Using LDA in GPAW 26.7.0, the minimum direct gap of 8 crystals of three elements is calculated one candidate at a time until one lies within 0.050 eV of 0.258 eV.

Earlier calculations give the volume per atom for every candidate, as shown in the following table.

```
candidate              volume per atom (Å³)
B2SbAs (R3m)                         15.295
W3MoS8 (P-6m2)                       17.035
ZrIrSb (half-Heusler)                20.205
MgSO4 (I-4)                          16.475
AlInO3 (R-3c)                         9.700
ZnGeAs2 (I-42d)                      21.705
Li4BrN (R-3m)                        13.004
LiIO3 (P6_3)                         12.083
```

Earlier results for crystals of three elements show that those with a larger volume per atom mostly have a smaller minimum direct gap. This trend guides the choice of candidates.

The search begins with AlInO3. Its minimum direct gap is 2.338 eV. Above the target, the search moves to a larger volume per atom and takes B2SbAs (15.295 Å³). This gives 1.633 eV. Being above the target, this calls for a larger volume per atom. ZrIrSb, at 20.205 Å³, gives 1.944 eV. ZrIrSb does not follow the expected trend: its result moved away from the target. Other factors besides the volume per atom matter, and further candidates are calculated. Being above the target, this calls for a larger volume per atom. ZnGeAs2, at 21.705 Å³, gives 0.225 eV. This crystal satisfies the tolerance and is the one looked for, and the search concludes after four runs.